This search looked for the biaxial strain in the (0001) plane that gave YBiTe3 (R3m) a mean nearest-neighbour distance of 3.0485 Å, within 0.0010 Å. The mean nearest-neighbour distance was calculated with PBE+D3(BJ), using VASP. For this question, the available settings were -0.8, 0, +0.8 and +1.6 %, and each run used one of these values.

At 0 %, the first calculation gave 3.0361 Å. At this point the value was too low. From physics, stretching a crystal usually moves its atoms apart. Following this, +1.6 % was run next and gave 3.0492 Å.

Since this lay within the tolerance, no further runs were needed, and two runs had been made in total. By interpolating between the runs, I estimated that exactly 3.0485 Å would be reached at about +1.515 %.